Determination of the pressure at which CdSe (wurtzite) attains a specified lattice parameter c

Calculations with bond-order in LAMMPS 22 Jul 2025 are carried out at several values of the pressure until the lattice parameter c of CdSe (wurtzite) lies within 0.0100 Å of 6.8511 Å. The available runs are limited to the settings 0, 2, 4 and 6 GPa.

A first run at 0 GPa gives 6.9927 Å. The value so far is too high. Since pressure usually shortens the lattice parameters, the next setting is 2 GPa, which gives 6.9186 Å. A straight line through the last two runs reaches the target at about 3.8 GPa. The nearest available setting, 4 GPa, gives 6.8553 Å. That result lies within the tolerance, and the search is complete.